The task is to find, among 8 films with (10-10) faces that contain tellurium, a crystal whose electron affinity is 3.924 eV within 0.020 eV. Calculations with r2SCAN in VASP 6.6.1 treat one candidate after another.

Previous calculations supply the following values of mean nearest-neighbour distance:

```
candidate           crystal structure    film  mean nearest-neighbour distance (Å)
HgTe(10-10)                  wurtzite   4.0 Å                               2.7752
ZnTe(10-10)                    P6_3mc   7.4 Å                               2.5575
MgTe(10-10)                 NiAs type   7.2 Å                               2.9158
Cd3TeSe2(10-10)                P6_3mc   3.8 Å                               2.6185
CdTe(10-10)                  wurtzite  15.8 Å                               2.8026
NaLaTe2(10-10)                   R-3m   7.9 Å                               3.0913
Pb6Te5Se(10-10)                 P-3m1   7.8 Å                               3.0094
Mg3Zn2CdTe6(10-10)               P31m  20.1 Å                               2.6915
```

Among films with (10-10) faces that contain tellurium, a larger mean nearest-neighbour distance has mostly gone with a larger electron affinity in earlier results, and the search uses this.

For Mg3Zn2CdTe6(10-10), calculated first, the result is 3.548 eV. The result is below the target. We turn to Pb6Te5Se(10-10), whose mean nearest-neighbour distance is larger at 3.0094 Å, and obtain 4.091 eV. Based on a straight line through the last two values, the target lies at a mean nearest-neighbour distance of approximately 2.9116 Å. The closest candidate not yet calculated is MgTe(10-10), at 2.9158 Å, and its result is 3.925 eV. This result lies within the tolerance, which identifies the crystal being searched for.